Among 12 crystals that contain vanadium, one with a minimum direct gap of 2.570 eV, within 0.070 eV, is sought. Candidates are calculated one at a time with PBEsol in VASP.

The table below lists the formation energy of every candidate, taken from earlier calculations.

```
candidate,structure,formation energy (eV/atom)
VCu3SeS3,R3m,-0.5934
YVO4,I4_1/amd,-3.1279
VAg3O4,C2/c,-1.1358
LuYV2O8,I-4,-3.0732
V2AuSbO7,C2,-1.7789
Ba2VAlO6,Pmm2,-2.8372
VBi2AsO8,I-4,-1.7211
ScVO4,I4_1/a,-2.9534
VAlO4,Cmcm,-2.6932
NaVS3,R3c,-0.7476
VPO5,C2/c,-2.2819
K2Li8NbVO10,P1,-2.2381
```

Earlier results for crystals that contain vanadium show that those with a higher formation energy mostly have a smaller minimum direct gap. The choice of candidate follows this rule.

For VCu3SeS3, the first candidate, the minimum direct gap comes out as 1.350 eV. This result is too low, so a crystal with a lower formation energy is taken next: V2AuSbO7, with a formation energy of −1.7789 eV/atom. It gives 1.847 eV. The result is too low, which points to a lower formation energy. The next candidate is therefore Ba2VAlO6, with a formation energy of −2.8372 eV/atom, and it gives 1.137 eV. Against expectation from the formation energy, the result for Ba2VAlO6 lies further from the target. Further candidates follow. Since the result is too low, YVO4 is taken next, with its lower formation energy of −3.1279 eV/atom. It gives 2.899 eV. A straight line through the two latest results suggests a formation energy near −3.0736 eV/atom. The remaining crystal closest to it is LuYV2O8 (−3.0732 eV/atom), with a result of 2.608 eV. The crystal sought is thus found, its value meeting the target of 2.570 eV within the tolerance.